# Screening crystals of two elements by density

Which of 11 crystals of two elements has a density of 2.90 g/cm³, within 0.30 g/cm³? To answer this, we calculated the density of the candidates one at a time, with rVV10 in VASP 6.6.1. The mean atomic mass of every candidate is already known and is listed in the table below.

```
candidate   structure  mean atomic mass (u)
InTe              R3m                   121
GeSe        NiAs type                    76
TaNb        CsCl type                   137
BN              P-6m2                    12
VS2            P6_3mc                    38
BP           wurtzite                    21
BN            WC type                    12
SnTe2       CdI2 type                   125
IrTe2       CdI2 type                   149
GeO            P4/nmm                    44
Fe3Pt      Cu3Au type                    91
```

Since earlier work on crystals of two elements found that a higher mean atomic mass usually accompanies a higher density, the candidates were chosen with this in mind. For GeO, the first candidate, the density turned out to be 4.90 g/cm³. This is too high, so we turned next to a crystal with a lower mean atomic mass, namely BN (P-6m2), whose mean atomic mass is 12 u. It gave 2.29 g/cm³. A straight line through the last two results puts the target at a mean atomic mass of about 19 u. Of the remaining candidates, BP comes nearest with 21 u, and it gave 2.92 g/cm³. The search therefore stopped with this crystal as the one being looked for.